Progress on adjusting share of Al replaced by Ga to bring the lattice parameter a of Al2O3 (R-3c) to a target value

The question for Al2O3 (R-3c) is at which share of Al replaced by Ga its lattice parameter a reaches 4.9958 Å, within 0.0100 Å. We answer it with PBEsol calculations in the unnamed code. The calculations can be done at 0, 25, 50, 75 and 100 % and at no other settings.

The search begins at 0 %, with a result of 4.7738 Å. The first run already used the setting at the end of the range, and its value came out too low. Only settings on one side remain, so the next run used 25 %, which gave 4.8306 Å. Taking a straight line through the last two runs, we expect the target near 98 %. The run at 100 %, the nearest setting available, gives 5.0005 Å. That meets the target of 4.9958 Å within the tolerance, which ends the search after three runs.